I want the biaxial strain in the (001) plane at which Mg4ZnCdO6 (Pm) has a minimum direct gap of 3.22 eV, to within 0.01 eV. The runs are r2SCAN calculations in VASP. I can only run the calculations at -1, -0.5, 0, +0.5 and +1 %.

The first setting I try is 0 %. Result: 3.17 eV. Too low. With a single run I cannot tell the direction, so I make a second run at +1 %, which gives 3.11 eV. Drawing a straight line through the last two results, I expect the target near -0.83 %. I run the closest setting, -1 %, and get 3.22 eV. That is within the tolerance, so I stop here after three runs.